Sought: a crystal, out of 8 point defects in crystals that contain sulfur, whose change in volume per atom is within 0.06 % of 0.87 %. Method: PBE. Program: VASP 6.6.1. One candidate per run.

For each candidate, the distance to the site's neighbours from earlier calculations is as follows.

| candidate | crystal structure | defect | mean distance to neighbours (Å) |
|---|---|---|---|
| Al2HgS4 | spinel | 6.25% Co | 2.32 |
| Zn6TeS5 | P3m1 | Sb-doped, cell of 36 atoms | 2.80 |
| Zn2SeS | R3m | Cl-doped, cell of 28 atoms | 2.64 |
| Mg2SeS | P-4m2 | Br-doped, cell of 32 atoms | 2.81 |
| Sn2SeS3 | R-3m | As-doped, cell of 24 atoms | 2.75 |
| CuSbS2 | Pnma | 25% Zn | 2.37 |
| NiS | NiAs type | Cl-doped, cell of 36 atoms | 2.56 |
| ScAl2GaS6 | R3 | Zn-doped, cell of 30 atoms | 2.53 |

For point defects in crystals that contain sulfur, earlier results indicate that the change in volume per atom is mostly larger when the distance to the site's neighbours is larger. This is used to select candidates.

Run 1: Al2HgS4 with 6.25% Co, change in volume per atom -0.92 %. The value is below the target. The next candidate, Cl-doped NiS, has a larger distance to the site's neighbours (2.56 Å) and gives 0.89 %. This meets the target within the tolerance, and the search among the crystals ends here.